Among 12 crystals that contain tellurium, a crystal is sought whose effective hole mass is 0.45 mₑ, to within 0.01 mₑ. For this purpose the effective hole mass is calculated candidate by candidate with LDA using VASP. The geometries had been obtained in advance by relaxation with PBEsol. Values of the band gap are available from earlier calculations for all candidates and are summarised in the following table.

| candidate | structure | band gap (eV) |
|---|---|---|
| Zn3HgTe4 | Cm | 0.5 |
| Zn4Te3Se | P-43m | 0.9 |
| Al2Ga2CdHgTe8 | C2 | 1.1 |
| Zn3TeO6 | R3 | 1.2 |
| AlInCdTe4 | I-4 | 1.1 |
| NaLiTe | P4/nmm | 2.2 |
| Zn4TeSe3 | P-43m | 0.9 |
| Li8Te3S | Pm-3m | 2.2 |
| AlGaCdTe4 | I-4 | 1.3 |
| Zn5CdTe5Se | P3m1 | 0.3 |
| Mg2ZnPbTe4 | Cm | 1.0 |
| Mg2ZnHgTe4 | Cm | 0.8 |

The choice is guided by a trend seen in earlier results for crystals that contain tellurium: among them, a larger band gap mostly goes with a larger effective hole mass.

1. A value of 0.21 mₑ results for AlInCdTe4, the first candidate.
2. The value is too low. The next candidate is therefore AlGaCdTe4, whose band gap is larger, at 1.3 eV, and for which 0.24 mₑ is obtained.
3. To raise the result, a crystal with a larger band gap is required, and NaLiTe, with 2.2 eV, is selected. It gives 0.45 mₑ.

The target of 0.45 mₑ is met within the tolerance, and the search among the crystals ends here.